The task: find the share of Te replaced by S at which HgTe (zinc blende) has a density of 8.08 g/cm³, to within 0.01 g/cm³. We compute with Stillinger-Weber in LAMMPS. Only 0, 25, 50, 75 and 100 % are available as settings for the runs.

The first run, at 75 %, gives 7.87 g/cm³. Since the value is too low and the direction unknown, we add a run at 100 %. It returns 7.69 g/cm³. Through the last two results, a straight line hits the target near 46 %. At 50 %, the nearest setting we can use, we get 8.00 g/cm³. The value approaches the target without reaching it, so we run at 25 %. The result is 8.06 g/cm³. Still short of the target, we step further to 0 %, which returns 8.09 g/cm³. With this run the target 8.08 g/cm³ is met within the tolerance. The search is complete after five runs.